Selecting a crystal with a target electron affinity from single layers that contain nitrogen

Among 8 single layers that contain nitrogen, the aim was to find one with an electron affinity of 2.885 eV within 0.060 eV. The electron affinity was calculated for one candidate at a time with RPBE in GPAW.

The table below gives the mean nearest-neighbour distance for each candidate, as obtained in previous calculations.

```
candidate	mean nearest-neighbour distance (Å)
Al3P2N	1.98
Al4P3N	2.05
Al2PN	1.94
Al4PN3	1.89
AlN	1.82
BN	1.46
Ga3P2N	2.04
B3P2N	1.61
```

Earlier results for single layers that contain nitrogen showed that those with a larger mean nearest-neighbour distance mostly had a larger electron affinity. This guided the choice of candidates. For BN, the first crystal calculated, the result was 1.171 eV. The next candidate, AlN, was chosen for its larger mean nearest-neighbour distance of 1.82 Å, because the previous value was too low. It gave 2.349 eV. A linear estimate from the two most recent results put the target near a mean nearest-neighbour distance of 1.98 Å. The closest remaining candidate was Al3P2N, with 1.98 Å, which yielded 2.875 eV. This matched the target of 2.885 eV within the tolerance, so this crystal was the one being looked for.